Target: volume per atom of Nb3Sb2 (R-3m) equal to 20.8 Å³ ± 0.1 Å³, varying the pressure. Method: r2SCAN, run in the unnamed code. Only the settings 0, 1, 2 and 4 GPa can be computed.

At 2 GPa the calculation yields 21.1 Å³. The setting 4 GPa is chosen next, since the value so far is too high and pressure lowers the volume per atom. The calculation at 4 GPa gives 20.8 Å³. The result lies within the tolerance, so the search ends here.